This search looks for the strain along [010] under uniaxial stress that gives Mg2ZrO4 (Imma) a band gap of 3.917 eV, within 0.005 eV. Each run is a calculation with PBE in SIESTA 5.4.2. A separate method, PBEsol, was used to relax the structures first. Runs were possible at a fixed set of values, namely 0, +1, +2 and +3 %.

The first run, at 0 %, gives 3.870 eV. Starting at one end of the range gave a value below the target. The search can now only go in one direction. It continues with +1 %. The result there is 3.918 eV. This result is close enough to the target of 3.917 eV. The search is over after two runs. Interpolation between the runs suggests that +0.98 % would give exactly 3.917 eV.